Among 10 crystals of 5 elements, we searched for one with an effective electron mass of 0.47 mₑ to within 0.02 mₑ. Each candidate was calculated in turn with PBEsol as implemented in the unnamed code. The table below lists the band gap of each candidate, taken from earlier calculations.

| candidate | structure | band gap (eV) |
|---|---|---|
| ZnAu2SiSe2S2 | C2 | 0.62 |
| GaCd2AgSe3S | Cm | 0.46 |
| PdPt3Te2Se2S4 | P1 | 0.86 |
| Ga2CuPSeS | C222_1 | 0.32 |
| MgScGaSnN4 | Pm | 1.23 |
| ZrHfSn2Pb4O12 | Amm2 | 2.31 |
| Sc3Al3Ga2B4N12 | P3 | 1.84 |
| Li4Mg2SiGeO8 | Pm | 4.21 |
| Al2GaIn3As4P2 | P1 | 0.66 |
| KNaBi8I2O12 | Immm | 1.97 |

For crystals of 5 elements, earlier results indicate that the effective electron mass is mostly larger where the band gap is larger. The choice of candidates follows this trend.

Ga2CuPSeS was calculated first and gave an effective electron mass of 0.08 mₑ.

To raise the result, the next candidate needed a larger band gap. ZrHfSn2Pb4O12, with 2.31 eV, gave 0.34 mₑ.

The last result fell short of the target. We therefore moved to a larger band gap and calculated Li4Mg2SiGeO8 (4.21 eV), obtaining 0.47 mₑ.

It is therefore the crystal that was looked for. The search required three runs.